We look for the biaxial strain in the (0001) plane that gives Al2InP3 (P3m1) a volume per atom of 21.6 Å³, within 0.1 Å³. Each run is a PBEsol calculation in the unnamed code. Runs were possible at a fixed set of settings only. These were -3.6, -2.4, -1.2 and 0 %.

The first run is at -2.4 %. It gives 21.3 Å³. It is known that stretching a crystal usually gives it more volume. With the value too low, the search turns to -1.2 %. The result there is 21.6 Å³. The value is within the tolerance. No further runs are needed.